For CsCl (CsCl type), the biaxial strain in the (001) plane giving a density of 3.66 g/cm³ within 0.01 g/cm³ is searched for, using PBE as implemented in VASP. The settings considered here are restricted to 0, +0.5, +1 and +1.5 %.

A first calculation at +0.5 % gives 3.73 g/cm³. It is known that stretching a crystal usually lowers its density. With the current value too high, the calculation was therefore repeated at +1.5 %, which yielded 3.66 g/cm³. This lies within the tolerance, and the search was concluded after two runs.